# Screening crystals that contain phosphorus for a given minimum optical phonon frequency

Which of 11 crystals that contain phosphorus has a minimum optical phonon frequency of 78.2 cm⁻¹, within 5.0 cm⁻¹? We compute the minimum optical phonon frequency one candidate at a time with PBE+D3(BJ) in CP2K.

From earlier calculations, the candidates have the following bulk moduli:

```
candidate,structure,bulk modulus (GPa)
Al3AsP2,P3m1,82
AlPTe2S2,C2,15
AlGaInP3,Imm2,78
Al2PN,P-4m2,122
Al5As3P2,R3m,78
In3SbP2,Imm2,55
Rb4PBr,P-6m2,13
LiHgP,half-Heusler,59
Ga4SbPN2,I-42m,94
Cd2PCl,R3m,34
In4As3P,P-43m,56
```

Among crystals that contain phosphorus, a higher bulk modulus has mostly gone with a higher minimum optical phonon frequency in earlier results. The choice follows this.

We start with In4As3P, which gives 40.5 cm⁻¹. Below the target, hence AlGaInP3 next, whose bulk modulus of 78 GPa is higher. Result: 76.6 cm⁻¹. That is within tolerance. This crystal is the one looked for, and the search ends.